Which biaxial strain in the (001) plane brings the density of V2CrInO8 (C2/m) to 4.550 g/cm³? We accept results within 0.010 g/cm³. Each run is done with VASP at the PBEsol level. Runs can be done at -3, -2, -1 and 0 % and nowhere else. Any answer has to come from one of these settings.

At 0 %, the first calculation gives 4.410 g/cm³. So far the result is too low. From physics, stretching a crystal usually lowers its density. The next setting is chosen on the side this points to. −1 % gives 4.464 g/cm³.

The last two runs suggest, by a straight line, a setting of about −2.6 %. The closest we can use is −3 %. It gives 4.575 g/cm³. The runs at −3 % and −1 % lie on either side of the target. A run at −2 %, between them, gives 4.519 g/cm³. −3 % and −2 % are neighbours among the available settings. Their results bracket the target of 4.550 g/cm³. Neither result is close enough. The better of the two is −3 %, which gives 4.575 g/cm³. On a straight line between them, the target would sit at about −2.6 %.